Tuning the minimum direct gap of InAuCl4 (C2/m) through the pressure

The question for InAuCl4 (C2/m) is this: at which pressure does its minimum direct gap come to 0.83 eV, within 0.01 eV? Calculations with LDA (VWN) in FLEUR will tell us. All crystal structures had first been relaxed with PBE+D3(BJ), and the calculations were then carried out on those structures. The calculations, however, can be carried out only at 0, 0.5, 1 and 2 GPa, so any answer has to come from among these settings.

Starting at 2 GPa, we obtain 0.90 eV. A value that is too high at an end of the range tells us which way to go, since settings exist on one side only. The next step is 0.5 GPa, and this run gives 0.80 eV. By a linear estimate from the last two runs, the target should lie at about 0.95 GPa. The run at 1 GPa, the nearest setting available, gives 0.83 eV. Since this is within the tolerance of the target, the search ends at this point.